### Search among crystals that contain ruthenium for a given degree of spin polarisation near the Fermi level

One candidate at a time, r2SCAN+rVV10 calculations in VASP are used to find which of 12 crystals that contain ruthenium reaches a degree of spin polarisation near the Fermi level of 16 %, to within 3 %. Geometries: relaxed earlier with PBEsol.

The candidates are listed with their known mean atomic masses:

```
candidate           mean atomic mass (u)
CoRu (R-3m)                         80.0
LaScRuBiO6 (R3)                     59.0
RuWO5 (I4mm)                        52.1
CoRuSiGe (Pmn2_1)                   65.2
FeRu (Fd-3m)                        78.5
CoNi2Ru (R3m)                       69.3
Co4NiRu5 (P4/mmm)                   80.0
La2AlRuO6 (P4/mmm)                  50.2
SrRu2PbO6 (I-42m)                   59.3
CoPtRhRu (P4mm)                    114.5
GdRu2Ge2 (I4/mmm)                  100.9
Co2Cu2Ru (I4/mmm)                   69.2
```

Earlier results for crystals that contain ruthenium show that those with a higher mean atomic mass mostly have a lower degree of spin polarisation near the Fermi level. This trend, which holds for crystals that contain ruthenium, was used to guide the choice. For La2AlRuO6, taken first, the degree of spin polarisation near the Fermi level is found to be 87 %. Too high. Next is GdRu2Ge2, whose mean atomic mass is higher (100.9 u). Result: 5 %. Since the result is too low, CoRu follows, its mean atomic mass being lower at 80.0 u. It gives 9 %. This is too low, so a crystal with a lower mean atomic mass is taken next: FeRu, with 78.5 u. It gives 15 %. This result meets the target of 16 %, so the crystal sought has been found, after four runs.